The task is to identify which of 13 crystals that contain nitrogen has a shear modulus of 190.5 GPa, within 7.0 GPa. The shear modulus is calculated for one candidate at a time with PBEsol in the unnamed plane-wave code. For each candidate, the formation energy is already known from previous calculations and is listed below.

| candidate | formation energy (eV/atom) |
|---|---|
| ZrHfMo2N4 (P2/m) | −1.07 |
| LuZrN2 (R-3m) | −1.96 |
| LiMg4B3N6 (Im-3m) | −0.80 |
| LiPbN (P4_2/mmc) | 0.19 |
| TiTaN (P3m1) | −1.26 |
| AlIn5N6 (P31m) | −0.23 |
| ZnCN2 (R-3m) | −0.03 |
| Li5TiAs2N (P4/mmm) | −0.75 |
| Nb2WCN2 (P-6m2) | −0.75 |
| ZrCuN2 (P3m1) | −0.64 |
| YSc5N6 (C2/m) | −2.00 |
| TaW2N3 (P-6m2) | −0.61 |
| Hf2V2CN3 (C2/m) | −1.27 |

Among crystals that contain nitrogen, a higher formation energy has in earlier results mostly gone with a lower shear modulus. The choice of candidates is guided accordingly. The first candidate is Nb2WCN2, whose shear modulus comes out as 206.8 GPa. To lower the result, the next crystal has a higher formation energy: TaW2N3, at −0.61 eV/atom. Its calculation gives 192.7 GPa. This is the crystal that was sought, and the search ends.